The thickness of a film with (110) faces needed for a target band gap in CdTe (zinc blende)

The question for this entry: at which thickness of a film with (110) faces does the band gap of CdTe (zinc blende) reach 1.796 eV, within 0.040 eV? We answer it with LDA calculations in GPAW. We did not relax the structures again here. They come from an earlier relaxation with PBE. Calculations can be done at 4.7, 7, 9.4 and 11.7 Å, and at no other setting.

We start at 11.7 Å and get 1.061 eV. Because the first run already used an extreme setting and its value was too low, the search can only move in one direction. We tried 9.4 Å next, which gives 1.214 eV. We moved in the right direction, just not far enough. The next run is at 7 Å, further on, and gives 1.310 eV. Right direction, too small a step. So we continue to 4.7 Å and get 1.811 eV. That meets the target of 1.796 eV within the tolerance, so no further runs are needed.